# Finding the biaxial strain in the (001) plane at which Al4Co2RhRu (I4/mmm) reaches a target strain normal to the plane

I looked for the biaxial strain in the (001) plane that brings the strain normal to the plane of Al4Co2RhRu (I4/mmm) to 1.738 %, within 0.200 %, using SevenNet-l3i5 in SevenNet and trying one setting after another. The settings open to us are -1.5, -0.75, +0.75 and +1.5 %, and no other values can be run.

My starting point was +0.75 %, and the result there was -0.817 %. The value so far was too low, and since a crystal that is stretched in a plane usually gets thinner across it, the next setting had to lie on the side that corrects this. I chose -1.5 %, which gave 1.787 %. Since this lies within the tolerance, the search was complete after two runs. An interpolation between the runs puts exactly 1.738 % at around -1.458 %.